# Worked example: the strain along [0001] under uniaxial stress at which Ge3Sn (P3m1) reaches a given volume per atom

We wish to know the strain along [0001] under uniaxial stress at which the volume per atom of Ge3Sn (P3m1) comes to 25.30 Å³, give or take 0.04 Å³. Calculations with PBEsol, carried out in GPAW, will settle the question. Runs are available at -2.4, -1.2, 0, +1.2 and +2.4 % only, so the answer must be sought among these settings.

Starting at 0 %, the result is 25.71 Å³. Our value is too high at this stage. Since stretching a crystal usually gives it more volume, the next setting to try is −1.2 %, and it gives 25.52 Å³. The straight line through the last pair of points crosses the target at about −2.6 %, so the next run is at −2.4 %, the nearest setting. It yields 25.33 Å³. The value is now close enough to 25.30 Å³, and no further runs are needed.